Out of 10 crystals of space group P4/mmm that contain iridium, which one has a density of 19.962 g/cm³, to within 0.300 g/cm³? I calculated the candidates one by one with PBE in SIESTA 5.4.2. The table below lists the mean atomic mass of each candidate, which is known in advance.

```
candidate,mean atomic mass (u)
CuIr,127.9
Ti2CuIr,87.9
RhIr,147.6
Sr2IrSnO6,58.2
Hf2NiIr,152.0
IrRu,146.6
IrRuSi2,87.4
FeAuIr6,175.8
NbAl2Ir,84.8
NbCu2Ir,103.1
```

To choose the next candidate, it helps that for crystals of space group P4/mmm that contain iridium a higher mean atomic mass has mostly gone with a higher density in earlier results.

For the first calculation I took NbCu2Ir. The result is 12.043 g/cm³. Since the result is too low, I moved to a crystal with a higher mean atomic mass, namely FeAuIr6 (175.8 u), which gives 19.892 g/cm³. This crystal matches the target within tolerance, which ends the search.